## Finding the pressure that gives AlNi (CsCl type) the wanted Fermi velocity

So, for AlNi (CsCl type), we're looking for the pressure where the Fermi velocity comes out at 7.49 ×10⁵ m/s, within 0.01 ×10⁵ m/s. Each run is a PBE calculation in ABINIT. These calculations start from structures relaxed earlier with another method, namely r2SCAN. Before guessing, remember that the setting can only be 0, 4, 8 and 12 GPa, because those are the runs we are able to do.

At 0 GPa, the first calculation comes out at 7.41 ×10⁵ m/s. Look at where we started: an end of the range, and the value was already too low. Only one direction is left, so we go to 4 GPa, which gives 7.50 ×10⁵ m/s. That is within the tolerance, so we stop.